Which pressure brings the lattice parameter b of H5C5N3O (P-1) to 5.392 Å, within 0.020 Å? HSE06+D3(BJ) calculations in the unnamed code give the answer. Runs are possible only at 0, 2, 4, 6 and 8 GPa.

Starting at 0 GPa gives 5.672 Å. The value so far is too high. Since pressure usually shortens the lattice parameters, the next run uses 4 GPa, which gives 5.448 Å. Moving further in the same direction, to 8 GPa, gives 5.342 Å. The linear estimate from the last two runs is about 6.1 GPa, so the next run is at 6 GPa, the nearest setting: 5.389 Å. That is close enough to the target of 5.392 Å, and the search stops after four runs.

The table lists every run from this page in the order it was made.

| pressure (GPa) | b (Å) |
|---|---|
| 0 | 5.672 |
| 4 | 5.448 |
| 8 | 5.342 |
| 6 | 5.389 |